The search covers 9 crystals that contain silicon and looks for a band gap of 3.380 eV ± 0.300 eV. Each candidate gets its own DD-r2SCANH calculation in VASP. Structure relaxation precedes these calculations and uses r2SCAN. Already known for each candidate is the mean atomic mass, listed here:

| candidate | structure | mean atomic mass (u) |
|---|---|---|
| AlAgSiSe4 | I-4 | 68.40 |
| Si3GeO8 | Cmmm | 23.74 |
| ZrSi3Ge2N8 | Cc | 30.91 |
| SiO2 | P3_221 | 20.03 |
| TiSi2GeO8 | Pm | 25.39 |
| ZrSi2GeO8 | Pm | 29.00 |
| SiO2 | C222_1 | 20.03 |
| SiSe2 | C222_1 | 62.01 |
| SrSiO3 | cubic perovskite | 32.74 |

Earlier results on crystals that contain silicon guide the selection. Where the mean atomic mass is higher, the band gap is mostly smaller. The search begins with SrSiO3, whose band gap is 6.253 eV. Since the value is too high, we choose SiSe2, whose mean atomic mass is higher at 62.01 u. Its result is 3.272 eV. The result matches the target of 3.380 eV within the tolerance. This is the crystal the search looks for.